## Crystals of space group R3m with a desired minimum direct gap

PBE+D3 calculations in CP2K, one candidate at a time, are used to find which of 12 crystals of space group R3m reaches a minimum direct gap of 2.191 eV within 0.080 eV. All crystal structures had been relaxed with PBE prior to these calculations. For guidance, the mean atomic mass of each candidate is listed:

```
candidate    mean atomic mass (u)
SnC                         65.36
Ga2AsP                      61.34
Si7SnC8                     25.71
Al3Ga2As2P3                 46.32
Mg2PBr                      39.87
Al5As4P                     46.56
Al3Ga4P7                    41.19
Al2Ga3As3P2                 54.98
Si4SnC5                     29.11
Ge2SiN4                     32.77
InAlSb2                     96.33
Al4AsP3                     34.47
```

For crystals of space group R3m, earlier results link a higher mean atomic mass mostly to a smaller minimum direct gap. This guides the selection. First, Ga2AsP is calculated: 0.680 eV. This is too low, so a crystal with a lower mean atomic mass follows: Si7SnC8 (25.71 u), giving 2.208 eV. With this result, the crystal matching 2.191 eV is found.